# Crystals of space group Ccce screened for a prescribed mean nearest-neighbour distance

From a set of 12 crystals of space group Ccce, a crystal with a mean nearest-neighbour distance of 2.6885 Å, allowing a deviation of 0.0200 Å, is to be found. Each candidate is calculated individually in VASP at the PBEsol level.

The mean atomic mass of each candidate is already known and is listed in the following table.

```
candidate,mean atomic mass (u)
NiSn4,106.71
CuSi4,35.18
In4Au,131.25
PtSn4,133.98
ZnAl4,34.66
CuSn4,107.68
PdSi4,43.75
La2WO6,61.96
AuPb4,205.15
PtSb4,136.42
Ag4Au,125.69
PdSn4,116.25
```

For crystals of space group Ccce, it is known from earlier results that a higher mean atomic mass is mostly accompanied by a larger mean nearest-neighbour distance. This trend is used to select the next candidate.

A first calculation is made for ZnAl4, yielding 2.5297 Å.

A higher mean atomic mass is sought in the next candidate because the last result lies below the target. This leads to La2WO6, with 61.96 u, which gives 2.0499 Å.

The result for La2WO6 moved away from the target, contrary to the rule of thumb, which shows that the mean atomic mass is not the only factor. The search is continued. A higher mean atomic mass is sought in the next candidate because the last result lies below the target. This leads to AuPb4, with 205.15 u, which gives 2.9362 Å.

This result is above the target, so a crystal with a lower mean atomic mass is taken next: PtSb4, whose mean atomic mass is 136.42 u. It gives 2.8023 Å.

The last result exceeds the target. A candidate with a lower mean atomic mass is therefore calculated: PdSn4 (116.25 u), which yields 2.7786 Å.

A lower mean atomic mass is sought in the next candidate because the last result lies above the target. This leads to NiSn4, with 106.71 u, which gives 2.6900 Å.

The search ends here, since this crystal reaches the target of 2.6885 Å within the tolerance after six runs.